### Density of BaSrTi2O6 (P4/mmm) as a function of biaxial strain in the (001) plane

At what biaxial strain in the (001) plane does the density of BaSrTi2O6 (P4/mmm) come to 5.635 g/cm³, within 0.010 g/cm³? To answer this, we carried out rigid-ion Morse calculations with LAMMPS. Runs could be performed only at -1.5, 0, +1.5 and +3 %.

A first run at 0 % gives 5.558 g/cm³.

At this point the value is too low. It is known that stretching a crystal usually lowers its density. Following this, we chose −1.5 %, which gives 5.633 g/cm³. The result falls within the tolerance, which completes the search after two runs.